We want to find, among 14 crystals of space group F-43m that contain oxygen, a crystal with an elastic constant C44 of 73 GPa, allowing 3 GPa either way. The elastic constant C44 is calculated one candidate after another with SevenNet-0+D3(BJ) in SevenNet 0.13.0. The table below lists, for each candidate, the volume per atom obtained in earlier calculations.

\begin{tabular}{lr}
\hline
candidate & volume per atom (Å³) \\
\hline
MgZnIn4O8 & 13.009 \\
SnSiO4 & 22.694 \\
MgSc4ZnO8 & 11.988 \\
MgZnGa4O8 & 10.596 \\
TiSiO4 & 20.748 \\
MgZnAl4O8 & 9.546 \\
MgZnRh4O8 & 11.339 \\
MgZnCo4O8 & 9.539 \\
TaPbSbO6 & 13.891 \\
SiCO4 & 13.610 \\
Zn4SiSnO8 & 10.861 \\
MgGa4CdO8 & 11.187 \\
SrTaSbO6 & 13.743 \\
Cd4SiSnO8 & 13.063 \\
\hline
\end{tabular}

Earlier results for crystals of space group F-43m that contain oxygen show that volume per atom and elastic constant C44 mostly move in opposite directions, so that a larger volume per atom tends to go with a smaller value of elastic constant C44. We use this to guide the choice among the candidates.

1. The search opens with Zn4SiSnO8, whose elastic constant C44 is 59 GPa.
2. Since the result is too low, we choose MgZnCo4O8, whose volume per atom of 9.539 Å³ is smaller. The calculation gives 73 GPa.

This is the crystal we were looking for, and it took two runs to find it.